The question addressed here is which biaxial strain in the (0001) plane gives MgZnO2 (R3m) a density of 4.00 g/cm³, to within 0.01 g/cm³. Runs are carried out with PET-OMat-S in UPET 0.3.1. The set of permitted settings is limited to -1.2, 0, +1.2 and +2.4 %, and any run must use one of these.

The search begins at 0 %, where the value is 4.10 g/cm³.
It is known that stretching a crystal usually lowers its density. With the present value too high, the search therefore moves to +1.2 %, which returns 4.04 g/cm³.
A straight line through the last two runs reaches the target at about +2.0 %. The nearest available setting is +2.4 %, which gives 3.98 g/cm³.
The search ends without a match. Settings +1.2 % and +2.4 % are neighbours, and their results bracket the target of 4.00 g/cm³, yet both fall outside the tolerance. Of the two, +2.4 % comes closest, with 3.98 g/cm³, and linear interpolation puts the target at roughly +2.0 %.